## Selection of zinc-doped crystals by maximum gap near the Fermi level

Which of 10 zinc-doped crystals has a maximum gap near the Fermi level of 0.978 eV, within a tolerance of 0.100 eV? To answer this, the maximum gap near the Fermi level is computed for each candidate in turn with r2SCAN in the unnamed code. Earlier calculations provide the change in volume per atom of each candidate, as listed in the following table.

```
candidate   crystal structure                                                             defect  change in volume (%)
BaYCuS3                  Cmcm                                         Zn-doped, cell of 36 atoms                 0.517
Ag3Br2Cl                P-3m1                                         Zn-doped, cell of 24 atoms                -0.378
LuAlGa2O6                  R3                                         Zn-doped, cell of 40 atoms                 1.637
MgAg2SnTe4              I-42m                                         Zn-doped, cell of 40 atoms                -0.904
AlBN2                  Pmc2_1                                         Zn-doped, cell of 64 atoms                 2.086
Al2GaInN4               P-42m  Zn-doped, +1% biaxial strain in the (001) plane, cell of 32 atoms                 0.612
AlCuSe2                 I-42d                                         Zn-doped, cell of 40 atoms                 1.675
GaAlAs2                    Cm                                         Zn-doped, cell of 36 atoms                -0.121
SiO2                 P4_12_12                                         Zn-doped, cell of 24 atoms                 0.347
ScAl2InO6                  R3                                         Zn-doped, cell of 40 atoms                 1.955
```

The choice of candidates rests on earlier findings for zinc-doped crystals, according to which their changes in volume per atom and maximum gaps near the Fermi level mostly increase together.

1. The first calculation concerns Zn-doped AlBN2 and yields a maximum gap near the Fermi level of 4.675 eV.
2. Since the value exceeds the target, the search turns to a crystal with a smaller change in volume per atom, namely Zn-doped Ag3Br2Cl (-0.378 %). The result is 0.955 eV.

The value lies within the tolerance of the target, and the crystal sought has been identified after two runs.